The maximum zone-centre phonon frequency without LO shift of crystals of three elements and a search for a chosen value

Suppose we want a crystal with a maximum zone-centre phonon frequency without LO shift of 857 cm⁻¹, give or take 20 cm⁻¹, among 14 crystals of three elements. We calculate the maximum zone-centre phonon frequency without LO shift of the candidates one by one with PBE, using Quantum ESPRESSO. The following table gives, for each candidate, the mean nearest-neighbour distance found in earlier calculations.

```
candidate                  mean nearest-neighbour distance (Å)
ScAlO3 (R3m)                                              1.93
MgHfO3 (cubic perovskite)                                 2.20
AlBP2 (P-4m2)                                             2.13
LaAgO2 (R-3m)                                             2.16
BiVO4 (I4_1/amd)                                          1.84
Ga3InN4 (Pm)                                              1.99
Cs2IF (R-3m)                                              3.35
AgAuSn (I4/mmm)                                           2.82
Al4P3N (P-43m)                                            2.14
SiSnC2 (P-4m2)                                            2.00
ZnAl2O4 (spinel)                                          1.94
Ba3BiAs (P6_3/mmc)                                        3.29
RbAlF4 (P4/mbm)                                           2.01
Zr2SiPb (Pmn2_1)                                          2.77
```

For crystals of three elements, earlier results show that the mean nearest-neighbour distance and the maximum zone-centre phonon frequency without LO shift mostly move in opposite directions, so that a larger mean nearest-neighbour distance goes with a lower maximum zone-centre phonon frequency without LO shift. We used this trend to pick the next candidate.

We begin the search with Ba3BiAs and obtain a maximum zone-centre phonon frequency without LO shift of 196 cm⁻¹. That is too low. The next candidate should have a smaller mean nearest-neighbour distance, so we choose BiVO4, with 1.84 Å, and obtain 843 cm⁻¹. This is the crystal we were looking for, so the search ends here after two runs.